The aim is to find the strain along [100] under uniaxial stress that gives AlB2PN2 (I-4m2) a band gap of 1.81 eV, within 0.02 eV. This is worked out with a series of calculations using HSE06@PBE in GPAW. Before these calculations, the structures had been relaxed with PBEsol. The choice is limited to the settings that can actually be calculated, namely -3.6, -2.4, -1.2 and 0 %.

At 0 %, the first calculation comes out at 1.91 eV. The opening run sat at one end of the range of settings, and its value was too high. With only one direction left to explore, we move to -1.2 %, which produces 1.81 eV. This meets the target of 1.81 eV within the tolerance, so no further runs are needed. In all, the search took two runs.